The task is to find, among 8 crystals that contain selenium, one with a transverse speed of sound of 1.67 km/s, within 0.03 km/s. Candidates are calculated one by one with PBEsol+D3(BJ) in GPAW.

The mean nearest-neighbour distance of every candidate has been calculated before. These values appear in the table.

| candidate | structure | mean nearest-neighbour distance (Å) |
|---|---|---|
| BeCdSeS | P3m1 | 2.261 |
| GaInSe2 | P4/mmm | 2.775 |
| Li2Ga2TeSe3 | C2 | 2.449 |
| ZnCd3Se4 | P-43m | 2.494 |
| Zn4SeS3 | P-43m | 2.318 |
| Hg2SeS | P-4m2 | 2.561 |
| MgZnSe2 | P-6m2 | 2.490 |
| Cd2SeS | P-4m2 | 2.528 |

Among crystals that contain selenium, those with a larger mean nearest-neighbour distance mostly have a lower transverse speed of sound. We use this trend to choose the next candidate.

Hg2SeS is calculated first and gives 1.25 km/s. This is too low. The next candidate should have a smaller mean nearest-neighbour distance. Li2Ga2TeSe3, at 2.449 Å, gives 1.83 km/s. Drawing a straight line through the last two points gives a mean nearest-neighbour distance near 2.480 Å. MgZnSe2, at 2.490 Å, is the nearest remaining choice. It yields 1.89 km/s. Contrary to the rule of thumb, MgZnSe2 moved the result away from the target. The mean nearest-neighbour distance does not account for everything. More candidates follow. Since the result is too high, the next choice is Cd2SeS, with a larger mean nearest-neighbour distance of 2.528 Å. The calculation gives 1.68 km/s. Its result lies within the tolerance of the target value, 1.67 km/s. This crystal is the one sought.